**Finding the share of Ti replaced by Hf that gives ZrTi3N4 (C2/m) a chosen volume per atom**

The aim was to find the share of Ti replaced by Hf that brings the volume per atom of ZrTi3N4 (C2/m) to 10.765 Å³, within 0.080 Å³. I calculated it with MACE-MPA-0 in MACE. The answer has to come from runs at 0, 33.3, 66.7 and 100 %, as I cannot run at any other setting.

A first calculation at 100 % gives 11.798 Å³. At the extreme setting used first, the result was too high. I therefore turned to the remaining side and ran 33.3 %, which gives 10.796 Å³. With this result the search is finished, after two runs in total.